### Finding the strain along [001] under uniaxial stress that gives Ca3SbN (Pm-3m) the wanted uniaxial stress

The question is at which strain along [001] under uniaxial stress the uniaxial stress of Ca3SbN (Pm-3m) reaches 1.989 GPa, within 0.200 GPa. I answered it with LDA calculations in VASP 6.6.1. For reference, the setup only allows runs at -1.6, -0.8, +0.8 and +1.6 %.

The first run, at -0.8 %, gives -1.155 GPa.

The current value is too low, and more stretching needs more tensile stress. That makes +0.8 % the sensible next step. It gave 1.090 GPa.

Drawing a straight line through the last two results puts the target at roughly +1.44 %. The closest available setting, +1.6 %, gives 2.102 GPa.

+1.6 % does it, with 2.102 GPa. The target of 1.989 GPa was reached in three runs.